# Screening indium vacancies for a wanted defect formation energy

Among 16 indium vacancies, the goal is a defect formation energy of 2.74 eV, within 0.20 eV. Candidates are calculated individually with PBE using VASP. The table below lists the outward shift of the neighbours of each candidate, as known from earlier calculations.

| candidate | crystal structure | defect | mean outward shift of neighbours (Å) |
|---|---|---|---|
| YSc2InN4 | P4mm | In vacancy, cell of 31 atoms | 0.13 |
| ScIn3O6 | R3 | In vacancy (site 3 of 3), cell of 29 atoms | 0.23 |
| LiInTe2 | I-42d | In vacancy, cell of 31 atoms | -0.13 |
| GaIn3O6 | R3 | In vacancy (site 3 of 3), cell of 39 atoms | 0.18 |
| Ga3In5N8 | P-4 | In vacancy (site 4 of 4), cell of 31 atoms | 0.17 |
| GaIn3As4 | P-43m | In vacancy, cell of 31 atoms | -0.31 |
| GaInSbAs | P3m1 | In vacancy, cell of 35 atoms | -0.32 |
| AlIn3O6 | R3 | In vacancy (site 2 of 3), cell of 39 atoms | 0.18 |
| In2SbAs | R-3m | In vacancy, cell of 27 atoms | -0.26 |
| In2O3 | R-3c | In vacancy, cell of 29 atoms | 0.22 |
| Li2LuIn | Heusler | In vacancy, cell of 31 atoms | -0.03 |
| ZnIn2O4 | spinel | In vacancy, cell of 27 atoms | 0.19 |
| Sc2InN3 | C2/m | In vacancy, cell of 23 atoms | 0.09 |
| AlInO3 | R3c | In vacancy, cell of 39 atoms | 0.14 |
| Al3GaIn2N6 | P3m1 | In vacancy (site 2 of 2), cell of 35 atoms | 0.04 |
| GaInO3 | P6_3/mmc | In vacancy, cell of 29 atoms | 0.25 |

Earlier results show that, for indium vacancies, those with a larger outward shift of the neighbours mostly have a higher defect formation energy. The choice of candidates follows this.

For the first calculation I took the In vacancy in Li2LuIn. The result is 3.64 eV.

This is too high. Going to a smaller outward shift of the neighbours leads to the In vacancy in LiInTe2, at -0.13 Å, which gives 3.75 eV.

For the In vacancy in LiInTe2 the result moved away from the target, which shows that the outward shift of the neighbours alone is not a reliable guide. Since the result is too high, I moved to a crystal with a smaller outward shift of the neighbours, namely the In vacancy in GaIn3As4 (-0.31 Å), which gives 3.23 eV.

The value is above the target. A crystal with a smaller outward shift of the neighbours is needed, so I took the In vacancy in GaInSbAs (outward shift of the neighbours of -0.32 Å), and it gives 2.65 eV.

That is within tolerance, so this crystal is the answer to the search.